# Screening crystals that contain vanadium for a target formation energy

We search 14 crystals that contain vanadium for a formation energy of -2.40 eV/atom, within 0.10 eV/atom. One candidate is calculated at a time, with PBEsol in Quantum ESPRESSO 7.5.

Below is the mean nearest-neighbour distance for each candidate. These values come from earlier calculations.

| candidate | structure | mean nearest-neighbour distance (Å) |
|---|---|---|
| VPb2 | P6_222 | 2.96 |
| ZrHfVN3 | I4mm | 2.15 |
| VBO4 | Cmmm | 1.73 |
| NbVO4 | I4_1md | 1.95 |
| Ta2V3Si | P6_3/mmc | 2.56 |
| VAl3 | I4/mmm | 2.64 |
| V2W | I4/mmm | 2.61 |
| Ti3VC2N2 | Cm | 2.08 |
| VPb3 | Pm-3n | 3.05 |
| V3MoO8 | C2/m | 1.92 |
| V2AlGaO6 | R3 | 1.91 |
| HfVSe4 | Cmmm | 2.50 |
| Ti2TaVSi4 | Pmmm | 2.54 |
| SrVO3 | cubic perovskite | 2.06 |

For crystals that contain vanadium, earlier results link the two properties. Those with a larger mean nearest-neighbour distance mostly have a higher formation energy. The next candidate is chosen on this basis. First candidate: Ti2TaVSi4. Result: -0.47 eV/atom. This is too high. So a crystal with a smaller mean nearest-neighbour distance is next: V2AlGaO6, with 1.91 Å. It gives -2.37 eV/atom. This is the crystal the search looked for.